I looked for one of 9 crystals of four elements with a band gap of 2.36 eV within 0.10 eV, calculating the candidates one by one with PBEsol in CP2K. Bear in mind that the structures were relaxed with a different method, r2SCAN, before these runs.

For guidance, the table below gives the known mean atomic mass of each candidate.

```
candidate   structure  mean atomic mass (u)
CoPtAsP          Pmm2                    90
LaAl2BiO6        Imm2                    50
ZrHf2NbN4      P4/mmm                    75
Ba2NbSbO6        Amm2                    59
Sr3HfTi2O9     P4/mmm                    45
TaMo2SiC4        P3m1                    56
Lu2WMoO8         Immm                    63
LaNbSn2O6         R-3                    57
YScTa2O8           C2                    52
```

Among crystals of four elements, a higher mean atomic mass usually goes with a smaller band gap, at least in earlier results. That steered which candidates I picked.

The first candidate was YScTa2O8, with a band gap of 3.78 eV. That is too high, so the next candidate had a higher mean atomic mass: Lu2WMoO8, at 63 u. It gave 0.00 eV. A linear estimate based on the last two runs points to a mean atomic mass of about 56 u, so I took TaMo2SiC4, whose mean atomic mass of 56 u is the nearest remaining. It gave 0.00 eV. No luck, I'm sorry to say. The search is done, and whilst the results and the guiding rule suggest a mean atomic mass somewhere from 52 u to 56 u, there isn't an untried candidate within those bounds. Of everything tested, YScTa2O8 came nearest, at 3.78 eV.